Selecting among crystals of space group P3m1 by mean nearest-neighbour distance

The question is which of 12 crystals of space group P3m1 has a mean nearest-neighbour distance of 2.444 Å, within 0.030 Å. The mean nearest-neighbour distance is calculated with r2SCAN+SOC in the unnamed plane-wave code, one candidate at a time.

The search can draw on the mean atomic mass, which is known for every candidate:

```
candidate   mean atomic mass (u)
Ga3AlN4                    36.52
Al3SbAsP                   51.43
MgCdHgSe3                  95.70
Si3Ge2C                    40.25
InAu2PdSb                 147.39
InAgAu2Sb                 147.68
Ga5In3N8                   50.32
WSi2C3                     46.01
GaAlAs2                    61.64
Ti3NbAl2N2                 39.81
ZrHfNbN3                   67.44
TiMo2SiC4                  39.49
```

Earlier results show a trend among crystals of space group P3m1: the mean atomic mass and the mean nearest-neighbour distance mostly rise together, so a higher mean atomic mass points to a larger mean nearest-neighbour distance. The candidates are chosen accordingly.

The first candidate is InAgAu2Sb, with a mean nearest-neighbour distance of 2.807 Å. This is too high, so a crystal with a lower mean atomic mass is next: MgCdHgSe3, with 95.70 u. It gives 2.619 Å. Following a straight line through the two latest results, the target lies at a mean atomic mass near 47.31 u, so WSi2C3 (46.01 u), the nearest remaining candidate, is tried and gives 1.909 Å. The next candidate, GaAlAs2, has a higher mean atomic mass of 61.64 u, chosen because the last result was too low. Its result is 2.454 Å. This is the crystal that matches 2.444 Å, found after four runs.